# A search among crystals that contain hafnium for a chosen elastic constant C44

The task is to find, among 10 crystals that contain hafnium, one with an elastic constant C44 of 60.22 GPa, within 3.00 GPa. Candidates are calculated one after another with PET-OMat-S in UPET.

The formation energy of each candidate is known from earlier calculations and is listed in the table below.

\begin{tabular}{lr}
\hline
candidate & formation energy (eV/atom) \\
\hline
HfNbW2C3 (R3m) & -0.3629 \\
Hf2NiRu (P4/mmm) & -0.5820 \\
HfTi2CN2 (P-3m1) & -1.5228 \\
Hf6SiSnB (P-6) & -0.4643 \\
ZrHfTi2Mo8 (P3m1) & -0.0505 \\
HfCu3 (P6\_3/mmc) & 0.0126 \\
HfTiCu2Ge2 (I4mm) & -0.4404 \\
HfSi3Ge2C2 (R3m) & 0.1124 \\
HfNbSiC (R3m) & -0.5827 \\
HfCoNiSi2 (I-4m2) & -0.7353 \\
\hline
\end{tabular}

For crystals that contain hafnium, earlier results suggest that the elastic constant C44 is mostly lower where the formation energy is higher. We use this as a guide.

Starting with HfSi3Ge2C2, we obtain 13.66 GPa. Because the last result is too low, the next choice is HfTiCu2Ge2, a crystal with a lower formation energy (-0.4404 eV/atom). It gives 57.96 GPa. This crystal meets the target within the tolerance, and no further candidates need to be checked.